This search concerns BaO (NiAs type). We want the biaxial strain in the (0001) plane at which its maximum zone-centre phonon frequency without LO shift is 415.8 cm⁻¹, within 0.7 cm⁻¹. All runs use PBE in Quantum ESPRESSO. The available settings are -1, -0.5, 0, +0.5 and +1 %. No other values can be used.

The first run is at +1 %. It gives 405.2 cm⁻¹. The first setting was at the edge of the range. Its result is too low. The remaining settings all lie on one side of it. Next comes +0.5 %, which gives 408.7 cm⁻¹. We draw a straight line through the last two results. It meets the target at about -0.51 %. We run at -0.5 %, the closest setting we have, and get 415.4 cm⁻¹. The result is within the tolerance. The search is done.